## Films with (001) faces that contain phosphorus: selection by electron affinity

Candidates are drawn from 10 films with (001) faces that contain phosphorus, and for each in turn the electron affinity is calculated with HSE06@PBE in GPAW. The aim is a value of 4.378 eV, within 0.070 eV. Before these calculations, the structures were relaxed with PBEsol.

The table below lists the band gap for each candidate, taken from earlier calculations.

<table>
<tr><th>candidate</th><th>crystal structure</th><th>film</th><th>band gap (eV)</th></tr>
<tr><td>Hg2P3Cl(001)</td><td>C2/c</td><td>11.2 Å</td><td>0.551</td></tr>
<tr><td>Pb2P2S7(001)</td><td>C2</td><td>7.3 Å</td><td>2.975</td></tr>
<tr><td>Na3PS3O(001)</td><td>–</td><td>14 Å, O at the surface</td><td>3.346</td></tr>
<tr><td>RuP4(001)</td><td>P-1</td><td>18.6 Å</td><td>1.131</td></tr>
<tr><td>Na3PS4(001)</td><td>–</td><td>14 Å, S at the surface</td><td>3.563</td></tr>
<tr><td>ZnP2(001)</td><td>P4_12_12</td><td>4.6 Å</td><td>2.251</td></tr>
<tr><td>Na3PSeS3(001)</td><td>–</td><td>14 Å, Se at the surface</td><td>3.234</td></tr>
<tr><td>Na3PTeS3(001)</td><td>–</td><td>14 Å, Te at the surface</td><td>2.567</td></tr>
<tr><td>Ga2AsP(001)</td><td>C2/m</td><td>6.7 Å</td><td>1.157</td></tr>
<tr><td>BiPO4(001)</td><td>Cmcm</td><td>7.2 Å</td><td>5.574</td></tr>
</table>

The choice is guided by earlier results for films with (001) faces that contain phosphorus, in which a larger band gap is mostly accompanied by a smaller electron affinity.

Starting with Na3PS4(001), one obtains 2.899 eV.

The value lies below the target, so RuP4(001), whose band gap of 1.131 eV is smaller, is calculated next, giving 4.365 eV.

As the value meets the target of 4.378 eV within the tolerance, the search ends with this crystal.